For TiO2 (I4_1/amd), I searched for the thickness of a film with (110) faces that sets its mean nearest-neighbour distance to 1.8583 Å, within 0.0020 Å, using PBEsol in the unnamed plane-wave code. Only the following settings could be computed: 4, 6.7, 9.3 and 12 Å.

I began with 6.7 Å, which gives 1.8405 Å. The value is below the target. With only one point I cannot yet tell the direction, so my second run is at 9.3 Å, giving 1.8592 Å. That result lies within the tolerance, so two runs were all it took.